The task is to pick out, among 13 crystals of four elements, one with a transverse speed of sound of 4.203 km/s, within 0.070 km/s. Each candidate is calculated in turn with PBEsol in Quantum ESPRESSO.

For every candidate, the mean nearest-neighbour distance is known from previous calculations, as the following table shows.

| candidate | mean nearest-neighbour distance (Å) |
|---|---|
| MgZnGa4O8 (F-43m) | 1.9775 |
| YAlIn2N4 (Cmmm) | 2.1968 |
| InBSbP (R3m) | 2.1871 |
| BaTaSbO6 (F-43m) | 2.0755 |
| BaCaMg4As4 (P2/m) | 2.7554 |
| CaLaAlO4 (I4mm) | 2.0440 |
| Ba2TiMnO6 (Fm-3m) | 2.1093 |
| Ba2NbAlO6 (Fm-3m) | 2.1422 |
| Ga4SbAs2P (P-42m) | 2.4395 |
| ZnCdHgTe3 (P3m1) | 2.7263 |
| ScAl2GaN4 (P4mm) | 2.0139 |
| Sr2NbAlO6 (Fm-3m) | 2.0819 |
| Al2GaAsN2 (I-4m2) | 2.0309 |

In earlier calculations on crystals of four elements, a larger mean nearest-neighbour distance has mostly been accompanied by a lower transverse speed of sound, which gives the search a sensible direction.

For Sr2NbAlO6, the first crystal tried, the result is 4.513 km/s. That is too high, so the next candidate should have a larger mean nearest-neighbour distance: Ba2NbAlO6, with 2.1422 Å. It gives 3.994 km/s. A straight line through the last two results puts the target at a mean nearest-neighbour distance of about 2.1179 Å. Of the crystals left, Ba2TiMnO6 comes closest with 2.1093 Å, and it gives 4.226 km/s. That is within the tolerance, so this crystal is the one the search was looking for, found after three runs.